The aim was to find the strain along [100] under uniaxial stress at which the Fermi velocity of TaGe2 (I4/mmm) reached 7.917 ×10⁵ m/s, within 0.004 ×10⁵ m/s. This was determined by calculations with PBEsol in GPAW. The available settings were limited to 0, +1, +2 and +3 %, and no runs were made at other values.

A first calculation at +3 % yielded 7.970 ×10⁵ m/s. At the outermost setting, the first run had returned a value above the target. The search continued on the one remaining side with +2 %, which gave 7.960 ×10⁵ m/s. Since the previous step had not gone far enough, the next run went on to +1 %. It gave 7.916 ×10⁵ m/s. This lay within the tolerance, and no further settings were tried.